**Finding the pressure that gives GaAs (wurtzite) a target volume per atom**

The question here is which pressure brings the volume per atom of GaAs (wurtzite) to 22.9 Å³ within 0.1 Å³, and we address it with GFN1-xTB in tblite 0.8.0. Only the settings 0, 1.5, 3, 4.5 and 6 GPa were available for the calculations, and any answer must be drawn from them.

The first run, at 0 GPa, gives 24.1 Å³. The value so far was too high. Because pressure lowers the volume per atom, the next run used 3 GPa, which gave 22.9 Å³. This meets the target of 22.9 Å³ within the tolerance, and the search stops.